The task is to find a crystal with a band gap of 1.8 eV, within 0.1 eV. There are 9 crystals of space group Imm2 to choose from. We calculate them one by one with LAK in VASP. We did not relax the structures again. They had been relaxed with PBEsol before.

The known values of the mean atomic mass are these:

```json
[
  {"candidate": "InSb2AsTe4Se2", "mean atomic mass (u)": 110.16},
  {"candidate": "HfTi2CN2", "mean atomic mass (u)": 52.37},
  {"candidate": "AlIn2N3", "mean atomic mass (u)": 49.77},
  {"candidate": "Cd2Hg3Te4Se", "mean atomic mass (u)": 141.60},
  {"candidate": "Sc2Al2GaSb5", "mean atomic mass (u)": 82.24},
  {"candidate": "SnPb2TeSe2", "mean atomic mass (u)": 136.44},
  {"candidate": "Mg2ZnBe2O5", "mean atomic mass (u)": 21.20},
  {"candidate": "Ba3SrBiSb", "mean atomic mass (u)": 138.39},
  {"candidate": "Cd2SnTeS2", "mean atomic mass (u)": 89.21}
]
```

Among crystals of space group Imm2, a higher mean atomic mass mostly goes with a smaller band gap. Earlier results show this. It guides our choice.

First we calculate Mg2ZnBe2O5. Its band gap is 3.9 eV. The value is above the target. Next comes Cd2SnTeS2, whose mean atomic mass is higher at 89.21 u. The result is 0.0 eV. A linear estimate through the two most recent results gives a mean atomic mass of about 57.82 u. Of the candidates still available, HfTi2CN2 lies nearest at 52.37 u, and its result is 0.0 eV. The result is too low. A crystal with a lower mean atomic mass should help. We choose AlIn2N3, at 49.77 u, and get 1.3 eV. No crystal was found. The wanted mean atomic mass lies between 21.20 u and 49.77 u, judging by the results and the rule that guided the search. The untried candidates all fall outside this range. The closest was AlIn2N3, with 1.3 eV.